**Mean nearest-neighbour distance across crystals that contain zirconium: locating a wanted value**

This search goes through 14 crystals that contain zirconium to find one whose mean nearest-neighbour distance is 2.296 Å, within 0.030 Å. Candidates are run one at a time with PET-MAD-S 1.6 in UPET. Each candidate's mean atomic mass is known in advance. The values are:

| candidate | mean atomic mass (u) |
|---|---|
| Zr3Hf3CN5 (P2/m) | 74.3 |
| ZrTiSi4 (Amm2) | 41.9 |
| ZrSiGe2O6 (Pmm2) | 36.1 |
| Zr3Mo3Bi2 (R32) | 122.4 |
| Zr2CdPbS6 (Pmm2) | 69.4 |
| ZrZnN2 (P3m1) | 46.2 |
| ZrTiS4 (Pc) | 44.6 |
| Zr3NbC4 (R-3m) | 51.8 |
| ZrPtSi2 (Pmn2_1) | 85.6 |
| ZrTiSiGe (Pmmm) | 60.0 |
| ZrTa2 (I4/mmm) | 151.0 |
| ZrTi2Nb2N5 (R3m) | 44.3 |
| ZrAl4C4 (P-3m1) | 27.5 |
| ZrVSiGe (Pm) | 60.7 |

In earlier results for crystals that contain zirconium, the mean nearest-neighbour distance has mostly been larger where the mean atomic mass is higher, so the mean atomic mass serves as a guide for picking candidates. Our first calculation, for ZrTi2Nb2N5, gives a mean nearest-neighbour distance of 2.177 Å. Too low, so we choose a higher mean atomic mass. The next candidate is ZrTiSiGe (60.0 u), which gives 2.689 Å. The linear estimate from the last two results is a mean atomic mass of about 47.9 u. We take ZrZnN2, the nearest candidate left with 46.2 u, and obtain 2.031 Å. Drawing a straight line through the last two results, we expect the target near a mean atomic mass of 51.8 u. The closest remaining candidate is Zr3NbC4 at 51.8 u, which gives 2.312 Å. Since this matches 2.296 Å within the tolerance, the search ends with this crystal.